Which of 15 crystals that contain caesium reaches a longitudinal speed of sound of 2.58 km/s, within 0.06 km/s? To answer this, the longitudinal speed of sound is calculated with PET-OMAD-S in UPET, one candidate after another. Already known for each candidate is the mean atomic mass, which the following table lists.

| candidate | structure | mean atomic mass (u) |
|---|---|---|
| CsYTe2 | R-3m | 119.25 |
| CsF | rock salt | 75.95 |
| CsK3H4 | Pm-3m | 31.78 |
| CsInSe2 | I4/mcm | 101.42 |
| CsKSn2P2 | P3m1 | 78.56 |
| Cs2YAgI6 | P4/mmm | 122.40 |
| CsBr | rock salt | 106.41 |
| Cs3RbI4 | Pm-3m | 123.97 |
| Cs4SnTe3S | R3m | 118.36 |
| CsRb3Pd2C4 | Cm | 65.02 |
| CsLi3F4 | Pm-3m | 28.72 |
| CsPbBr3 | cubic perovskite | 115.96 |
| CsKBr2 | P4/mmm | 82.95 |
| Cs2InAgBr3Cl3 | Cmcm | 83.46 |
| Cs2InAgBr3Cl3 | Cmmm | 83.46 |

Earlier results for crystals that contain caesium show that those with a higher mean atomic mass mostly have a lower longitudinal speed of sound, and this trend guides the choice of candidates.

The first candidate is Cs2InAgBr3Cl3 (Cmmm), and its longitudinal speed of sound is calculated to be 2.86 km/s.

The result lies above the target, so the next candidate should have a higher mean atomic mass. This is CsBr, whose mean atomic mass is 106.41 u, and it yields 2.26 km/s.

A linear estimate from the two latest results gives a mean atomic mass of about 94.17 u for the target, and CsInSe2, which at 101.42 u comes nearest among the remaining crystals, gives 2.56 km/s.

It follows that this is the crystal being looked for, found after three runs.